A target ionisation energy among films that contain carbon

Calculations with PBEsol in CP2K are run on 12 films that contain carbon in turn. The aim is an ionisation energy of 3.78 eV. The tolerance is 0.10 eV. r2SCAN was used for an earlier relaxation of the crystal structures. Each candidate has a band gap from earlier calculations. These values are collected in the following table.

```
candidate        crystal structure   film  band gap (eV)
YCN(010)                      C2/m  7.4 Å           0.32
LiBC(11-20)               P6_3/mmc  4.1 Å           0.28
Ba2Li2CS(11-20)              P-6m2  8.3 Å           0.19
KSeCN(010)                    Pbcm  6.7 Å           3.71
Si2GeSnC2(100)               I-4m2  3.5 Å           0.43
BaMgC2O6(11-20)               R-3m  7.5 Å           3.74
Li2CN2(100)                 I4/mmm  7.3 Å           3.72
NbSi3C4(11-20)                 R3m  6.3 Å           0.25
HfSiC2(11-20)                  R3m  6.6 Å           0.82
RbSrCO3F(11-20)              P-6m2  7.9 Å           3.50
HfSi2C3(110)                Cmc2_1  9.9 Å           0.71
LiHC2O2(010)                   P-1  4.7 Å           2.82
```

For films that contain carbon, earlier results show a trend. Where the band gap is larger, the ionisation energy is mostly higher. The choice of candidates follows this trend. Candidate one is BaMgC2O6(11-20). It yields 6.49 eV. The value exceeds the target. A crystal with a smaller band gap is chosen next: YCN(010), at 0.32 eV. It gives 2.96 eV. The linear estimate through the last two points is a band gap of about 1.11 eV. No remaining candidate matches it exactly. HfSiC2(11-20) is nearest, at 0.82 eV, and gives 3.81 eV. The target of 3.78 eV is met by this crystal. The search stops after three runs.